## Lattice parameter b of Sn3TeSe3S2 (single layer) as a function of share of Sn replaced by Ge

Task: find the share of Sn replaced by Ge that brings the lattice parameter b of Sn3TeSe3S2 (single layer) to 19.39 Å (tolerance 0.06 Å). Method: PET-OMAD-S, program: UPET 0.3.1. Runs can be carried out at 0, 33.3, 66.7 and 100 % and at no other setting.

Starting at 66.7 % gives 19.07 Å. Since the value is below the target and one run gives no direction, the next run is at 100 %. The result is 18.60 Å.

Fitting a straight line to the last two runs gives roughly 44 %. The closest setting is 33.3 %, where the value is 19.41 Å. This meets the target 19.39 Å within the tolerance. The search ends, having taken three runs.